Our goal here: a minimum direct gap of 0.414 eV for AlInAs2 (P-4m2), within 0.005 eV, by choosing the right biaxial strain in the (001) plane. All runs are done with PBE in VASP. Runs can only be done at the following settings: 0, +1, +2 and +3 %.

The first setting is 0 %, which gives 0.476 eV. The first run, at the outermost setting, gave a value that is too high. With that, the search can only move in one direction. Next comes +2 %, with a result of 0.412 eV. This value is close enough to the target, and we stop after two runs.